**Minimum direct gap of ZrHfGe2O8 (I-4) tuned by pressure**

Task: find the pressure at which the minimum direct gap of ZrHfGe2O8 (I-4) reached 4.26 eV, within 0.01 eV. Calculations were run with PBE in VASP. Runs were possible only at 0, 2.5, 5 and 10 GPa.

The first run, at 0 GPa, gave 4.03 eV. The first run had used a setting at one end of the range, and its result was too low. Only settings on one side were left, so 5 GPa came next. It gave 4.15 eV. From a straight line through the last two points, the target lay at about 9.6 GPa. At 10 GPa, the nearest available setting, the result was 4.26 eV. The search ended here, since the result was inside the tolerance. Total: three runs.